Aim: among 9 crystals of space group P-6m2, find one with a maximum zone-centre phonon frequency without LO shift of 476.4 cm⁻¹, within 20.0 cm⁻¹. Candidates are calculated one by one with LDA in VASP. Volume per atom of each candidate, from earlier calculations:

\begin{tabular}{lr}
\hline
candidate & volume per atom (Å³) \\
\hline
CsBa2PCl2 & 34.1 \\
AlBN2 & 11.9 \\
WMoS4 & 17.1 \\
AlBP2 & 19.3 \\
AlBAs2 & 21.3 \\
Rb3ICl2 & 36.2 \\
Na3ICl2 & 24.2 \\
ZrTaN2 & 10.9 \\
WMoSe4 & 19.6 \\
\hline
\end{tabular}

Earlier results for crystals of space group P-6m2 show that a larger volume per atom mostly goes with a lower maximum zone-centre phonon frequency without LO shift. This guides the choice of the next candidate.

For Rb3ICl2, calculated first, the result is 164.7 cm⁻¹. Being below the target, this result points to a crystal with a smaller volume per atom. Na3ICl2, whose volume per atom is 24.2 Å³, gives 239.3 cm⁻¹. A smaller volume per atom should raise the result. Candidate WMoS4 (17.1 Å³) gives 472.5 cm⁻¹. This crystal is the one sought. Search complete.